### Setting the biaxial strain in its plane so that CoC2S2N2 (single layer) has the required mean nearest-neighbour distance

The mean nearest-neighbour distance of CoC2S2N2 (single layer) is to be brought to 1.4021 Å, within 0.0004 Å, by choosing the biaxial strain in its plane. Each run is an LDA calculation in VASP. Calculations can only be run at the following settings: 0, +1, +2 and +3 %.

The first run, at 0 %, gives 1.3965 Å. The value so far is too low. Since stretching a crystal usually moves its atoms apart, the next setting to try is +1 %, which gives 1.3993 Å. Linearly, the target would lie at about +2.0 %. The closest setting available is +2 %. It gives 1.4022 Å. That lies within the tolerance, and the search is complete after three runs.